# Matching a target density within crystals of three elements

We search 14 crystals of three elements for a density of 2.64 g/cm³ within 0.10 g/cm³, computing one candidate at a time with PBE in VASP 6.6.1.

For each candidate you already know the mean atomic mass, as listed here.

```
candidate         mean atomic mass (u)
CdHg3Se4 (Amm2)                 128.76
KBF3 (P6_3/mmc)                  21.38
SiBi2Te5 (P4mm)                 135.51
HfTi2Ge3 (P-6m2)                 82.02
SnBrCl3 (C2)                     60.99
Ga5InAs6 (P-4m2)                 76.08
Cs2RhC (P6/mmm)                  95.19
SiGe2N (P6/mmm)                  46.84
Ga2SeS3 (I4/mmm)                 52.43
Zn2BF (P6/mmm)                   40.14
Sc2BP3 (Pm)                      32.27
BeCdO2 (P1)                      38.36
NaSr2Sn3 (R-3m)                  92.39
Ba2ZnP2 (P1)                     80.40
```

Among crystals of three elements, those with a higher mean atomic mass mostly have a higher density in earlier results, and this guides our choice.

First you compute Sc2BP3 and get 3.47 g/cm³. That is too high, so the next candidate has a lower mean atomic mass: KBF3, with 21.38 u. It gives 2.67 g/cm³. The value is close enough to 2.64 g/cm³, so this crystal is the answer.